## Selecting from crystals that contain silicon by band gap

Which of 11 crystals that contain silicon has a band gap of 3.1 eV, within 0.1 eV? We calculate the band gap one candidate at a time with MS2 in VASP 6.6.1. We used structures previously relaxed at the PBEsol level.

The mean atomic mass is already known for each candidate and is listed below.

| candidate | mean atomic mass (u) |
|---|---|
| TiSiC2 (P3m1) | 25.0 |
| Pd6Si2Ge (P-6) | 85.3 |
| Sr2Ca2SiGe (Pmn2_1) | 59.4 |
| LaPt2SiGe (Pmm2) | 126.0 |
| WMoSi3Ge (Cm) | 72.8 |
| HfSi (Pnma) | 103.3 |
| SiO2 (rutile) | 20.0 |
| Si3Ge4Sn (P3m1) | 61.7 |
| LuFe6Si3Ge3 (P-6m2) | 62.5 |
| Si3Ge2C3 (Fmm2) | 33.2 |
| HfSi4GeN8 (Pm) | 34.0 |

Among crystals that contain silicon, a higher mean atomic mass has mostly gone with a smaller band gap in earlier results. We use this to pick candidates.

We start with SiO2, which gives 6.0 eV. To bring the value down, the search moves to a higher mean atomic mass and takes WMoSi3Ge (72.8 u), which gives 0.0 eV. By a linear estimate the target lies at a mean atomic mass of about 45.5 u. HfSi4GeN8 (34.0 u) is the nearest candidate left and gives 3.0 eV. This crystal fits the search, and no further candidates need to be checked.